# Finding a crystal with a given minimum direct gap among crystals that contain nitrogen

This section searches 11 crystals that contain nitrogen for one with a minimum direct gap of 1.8 eV, to within 0.2 eV. Candidates are calculated one at a time with PBE in the unnamed plane-wave code.

Earlier calculations give the volume per atom for each candidate, as shown in the following table.

```
candidate    structure  volume per atom (Å³)
GaN           P4_2/mnm                  12.3
GaN        zinc blende                  11.8
Si3N4           P6_3/m                  10.6
YN           rock salt                  14.8
Cu3N             Pm-3m                  14.0
AlN           P4_2/mnm                  11.1
AlN        zinc blende                  10.7
BN         zinc blende                   6.0
BN               Pm-3n                   7.3
LaN        zinc blende                  22.1
Li3N            P6/mmm                  11.1
```

Earlier results suggest a useful rule for crystals that contain nitrogen: where the volume per atom is larger, the minimum direct gap is mostly smaller. The search followed this rule in choosing candidates. For Si3N4, the first candidate, the minimum direct gap is 4.5 eV. With the result too high, YN is chosen next for its larger volume per atom of 14.8 Å³. It gives 0.6 eV. A straight line through the last two results puts the target at a volume per atom of about 13.5 Å³. Of the remaining candidates, Cu3N comes nearest, with 14.0 Å³, and it gives 0.8 eV. As this is below the target, the next candidate is GaN (P4_2/mnm), whose volume per atom of 12.3 Å³ is smaller. Its calculation yields 1.7 eV. This crystal is therefore the one that was sought, found after four runs.